**Finding the thickness of a film with (001) faces that gives SnP (rock salt) the right work function**

The question is which thickness of a film with (001) faces gives SnP (rock salt) a work function of 4.238 eV, within a tolerance of 0.020 eV. Each step is a calculation with revPBE, carried out in GPAW 26.7.0. These calculations started from structures already relaxed with PBE. Because runs can only be performed at 5.6, 11.2, 16.8 and 22.4 Å, the question comes down to choosing among these settings.

The first run, at 22.4 Å, gives 4.143 eV.

Since the opening run was already at an extreme setting and fell short, the search could only move in one direction from there. It turned next to 11.2 Å, which yields 4.373 eV.

With the target caught between 11.2 Å and 22.4 Å, a run at 16.8 Å is the natural next step. It yields 4.224 eV.

That falls inside the tolerance, which brings the search to a close.

Gathered in one place, the runs look like this, listed from first to last.

```
thickness (Å)  work function (eV)
22.4                        4.143
11.2                        4.373
16.8                        4.224
```